To find out which share of Rh replaced by Ir gives RhSbSe (P2_13) a lattice parameter a of 6.1818 Å, within 0.0007 Å, we carry out a series of HSE06 calculations in VASP. Calculations are available only at the following settings: 0, 25, 50, 75 and 100 %.

Starting at 0 %, the result is 6.1741 Å. The opening run was placed at the edge of the range of settings. Its result fell short of the target, which leaves only the settings on one side to explore. Moving to 25 % gives 6.1783 Å. The last two runs, joined by a straight line, suggest about 46 %. We therefore try 50 %, the nearest available setting, which gives 6.1822 Å. This is close enough to 6.1818 Å to end the search, which took three runs in total.

To summarise the procedure, the runs are set out below in the order in which they were carried out.

```
share replaced (%)	a (Å)
0	6.1741
25	6.1783
50	6.1822
```